# Target minimum direct gap: a search among crystals of space group P-6m2

Which of these 9 crystals of space group P-6m2 has a minimum direct gap of 0.488 eV, to within 0.100 eV? We find out by calculating candidates one after another with LDA in CP2K. All structures used here come from an earlier relaxation with PBEsol.

Here is the known mean atomic mass for every candidate.

```
candidate  mean atomic mass (u)
Sc2AlInO6                  32.8
Sc3AlN4                    27.2
Sc2AlGaO6                  28.3
Y2ScAlO6                   34.6
TiZnIn2N4                  49.9
MgTiIn2N4                  44.7
Y2GaInO6                   45.8
Sc2AlBiO6                  42.2
YSc2AlO6                   30.2
```

Among crystals of space group P-6m2, those with a higher mean atomic mass mostly have a smaller minimum direct gap, judging by earlier results. That shapes which candidate we try.

1. Our first run is on Sc3AlN4, which gives 1.557 eV.
2. Since the value is too high, we try Y2ScAlO6, which has a higher mean atomic mass of 34.6 u. Result: 2.997 eV.
3. Against the rule of thumb, Y2ScAlO6 ends up further from the target. Mean atomic mass is only part of the picture, so the search goes on. Since the value is too high, we try Y2GaInO6, which has a higher mean atomic mass of 45.8 u. Result: 2.591 eV.
4. Above target, so on to TiZnIn2N4, where the mean atomic mass is higher (49.9 u). It gives 0.526 eV.

This crystal fits the requirement, which wraps up the search after four runs.